For LiBS2 (R3m), we search for the pressure that brings the volume per atom to 14.12 Å³, within 0.08 Å³. Each run uses PW91 in VASP. Only the settings 0, 2, 4, 6 and 8 GPa are available for a run, and the search stays within them.

At 0 GPa, the first calculation yields 15.34 Å³. The current result is too high. Since pressure lowers the volume per atom, the next run moves to 4 GPa, which gives 14.44 Å³. The last two runs, joined by a straight line, point to about 5.4 GPa. At 6 GPa, the nearest available setting, we find 14.08 Å³. That is close enough to the target of 14.12 Å³, and the search ends here.